Search over pressure for a given Grüneisen parameter in NiAs (NiAs type)

The aim is to find the pressure at which the Grüneisen parameter of NiAs (NiAs type) comes to 1.969, within 0.007, using PBEsol calculations in VASP. The accessible settings are limited to 0, 2, 4 and 8 GPa, and no intermediate values can be run.

The search starts at 8 GPa, which gives 1.824. With the first run at the end of the available range and its result too low, all remaining candidates lie on one side. 4 GPa is tried next and gives 1.896. Drawing a straight line through the last two results points to about −0.1 GPa. At 0 GPa, the nearest setting available, the result is 1.970. The search is complete, since this value is within the tolerance.